Search among sheets that contain germanium for a target minimum direct gap

We require a crystal, from 8 sheets that contain germanium, whose minimum direct gap is 0.691 eV (tolerance 0.030 eV). Each candidate is calculated in turn with SIESTA at the vdW-DF-cx level.

Earlier calculations give the following values of mean nearest-neighbour distance for the candidates.

| candidate | form | mean nearest-neighbour distance (Å) |
|---|---|---|
| GeSnSb4Te8 | single layer | 3.03 |
| GeSb2Te2Se2 | single layer | 2.88 |
| Sc2Ge2S5 | single layer | 2.60 |
| Ge2SeS | 2 layers | 2.51 |
| GeSnSe4 | single layer | 2.64 |
| GeSb2Te3Se | single layer | 2.94 |
| GeBi2Te4 | 2 layers | 3.05 |
| GeSn3O4 | single layer | 2.15 |

The selection draws on earlier results for sheets that contain germanium, in which a larger mean nearest-neighbour distance has mostly been accompanied by a smaller minimum direct gap.

1. Starting with GeSn3O4, the minimum direct gap comes out at 2.701 eV.
2. Being too high, this points towards a larger mean nearest-neighbour distance. The candidate GeSnSb4Te8, with a mean nearest-neighbour distance of 3.03 Å, gives 0.836 eV.
3. The value exceeds the target. We therefore moved to GeBi2Te4, whose mean nearest-neighbour distance is larger at 3.05 Å, and obtained 0.677 eV.

That identifies the crystal sought. The search is complete after three runs.